### Worked example: searching crystals that contain zinc for a given band gap

Problem: which of 12 crystals that contain zinc has a band gap of 2.10 eV, within 0.10 eV? The band gap is calculated for one candidate at a time with r2SCAN in VASP. These values were computed on structures relaxed beforehand with PBE.

We start from the mean atomic mass, which is known for all candidates:

<table>
<tr><th>candidate</th><th>mean atomic mass (u)</th></tr>
<tr><td>ScZnTlC2 (P-4m2)</td><td>67.75</td></tr>
<tr><td>Zn2CdO3 (Cm)</td><td>48.53</td></tr>
<tr><td>MnZnTeO (P3m1)</td><td>65.98</td></tr>
<tr><td>ZnGeO3 (C2/c)</td><td>37.20</td></tr>
<tr><td>Zn2CdS3 (Cmc2_1)</td><td>56.56</td></tr>
<tr><td>Na6ZnAl2 (C2/m)</td><td>28.59</td></tr>
<tr><td>ZnGaHgBi2 (P2/m)</td><td>150.73</td></tr>
<tr><td>MgZnO2 (Pmc2_1)</td><td>30.42</td></tr>
<tr><td>Zn2CdS3 (I-4m2)</td><td>56.56</td></tr>
<tr><td>Zn2GeSnO6 (R3)</td><td>41.81</td></tr>
<tr><td>BaZnPdAs2 (C2/m)</td><td>91.79</td></tr>
<tr><td>CdZnS2 (P-4m2)</td><td>60.48</td></tr>
</table>

Earlier results for crystals that contain zinc show that those with a higher mean atomic mass mostly have a smaller band gap. This guides the choice of the next candidate.

We begin with ZnGeO3 and obtain 2.74 eV. To bring the value down, Zn2CdS3 (Cmc2_1) is calculated (mean atomic mass 56.56 u, higher): 2.17 eV. Here we have found the crystal in question, and no further run is needed.